In this exercise, we look for the strain along [11-20] under uniaxial stress at which ZnHgS2 (P6_3mc) has a volume per atom of 22.67 Å³, to within 0.01 Å³. The calculations use r2SCAN in the unnamed code. You can only run the calculation at the following settings: 0, +0.8, +1.6 and +2.4 %.

The calculation at 0 % comes out at 22.60 Å³.

At this point the result is too low, and stretching a crystal usually gives it more volume. The search therefore continues with +1.6 %, which yields 22.73 Å³.

A straight line through the last two runs reaches the target at about +0.86 %. The nearest available setting is +0.8 %, which gives 22.67 Å³.

That is close enough to the target of 22.67 Å³, and we stop after three runs.